We search 11 crystals of space group R3 for a minimum direct gap of 3.72 eV within 0.10 eV, computing one candidate at a time with HSE06 in VASP. The structures come from an earlier relaxation with PBE, not with the method used here.

You start from the known mean atomic masses of the candidates, listed below.

```
candidate  mean atomic mass (u)
Li2ZrTeO6                  32.9
MgZnSn2O6                  42.3
Ga2InBiO6                  55.9
LaGaBi2O6                  72.3
MgCdPb2O6                  64.7
Li2TiWO6                   34.2
TiAg2WO6                   54.3
MgCdGe2O6                  37.8
Y3GaO6                     43.2
MgGeSn2O6                  43.0
Sc3GaO6                    30.1
```

For crystals of space group R3, previous calculations show that mean atomic mass and minimum direct gap mostly move in opposite directions. A higher mean atomic mass thus points to a smaller minimum direct gap, and we choose accordingly. The first candidate is MgGeSn2O6, and its minimum direct gap comes out as 3.25 eV. The result lies below the target. You move to a lower mean atomic mass and pick MgCdGe2O6 (37.8 u), which yields 4.06 eV. From a linear estimate, the target sits at a mean atomic mass of about 40.0 u. MgZnSn2O6, with 42.3 u, is the nearest candidate left and gives 3.68 eV. The value is close enough to 3.72 eV, so this crystal is the answer.